There are 12 candidates, all of them crystals that contain nickel. We want one with a volume per atom of 14.27 Å³, accurate to 0.20 Å³. The calculations use PBEsol, run in VASP 6.6.1. The following table lists the mean atomic mass of each candidate, which is known beforehand.

```
candidate           mean atomic mass (u)
Al4NiPtIr2 (Pm)                       93
Ni6CuAu5 (Pmm2)                      117
Fe2Co3Ni2Pt (Fmm2)                    75
FeNiB2 (I-4m2)                        34
Ta6ZnNi (Pm-3)                       151
GdMgNi4 (F-43m)                       69
Al4NiCuRhRu (Pmm2)                    54
MgNiF4 (Cmmm)                         26
Mn3Ni3AsP2 (P-6)                      53
Al3Ni2Au3 (P4mm)                      99
NiRu3 (Immm)                          90
NiMo2 (P-3m1)                         84
```

For crystals that contain nickel, earlier results link the mean atomic mass to the volume per atom. A higher mean atomic mass mostly comes with a larger volume per atom. The search follows this trend. The first candidate is GdMgNi4. Its volume per atom comes out as 13.80 Å³. We are below the target. We therefore move to a higher mean atomic mass. The candidate Fe2Co3Ni2Pt has 75 u and gives 11.23 Å³. With Fe2Co3Ni2Pt, the search took a step backwards. The mean atomic mass is evidently not the only influence. We keep searching. We are below the target. We therefore move to a higher mean atomic mass. The candidate Ni6CuAu5 has 117 u and gives 14.99 Å³. From the last two points, a straight line predicts a mean atomic mass of roughly 109 u. The nearest remaining crystal is Al3Ni2Au3, with 99 u. It yields 14.38 Å³. This lies within the tolerance. The search therefore stops at this crystal.